Problem: find the biaxial strain in the (110) plane for which the mean nearest-neighbour distance of In8As7P (I-42m) is 2.618 Å, within 0.001 Å. Method: calculations with PBEsol, carried out in VASP. Runs are possible at -0.75, 0, +0.75 and +1.5 % and at no other setting.

Starting at +1.5 %, we obtain 2.625 Å. The value so far is too high. Since stretching a crystal usually moves its atoms apart, the next setting to try is +0.75 %, which gives 2.619 Å. The search is therefore complete after two runs, with the result within the tolerance.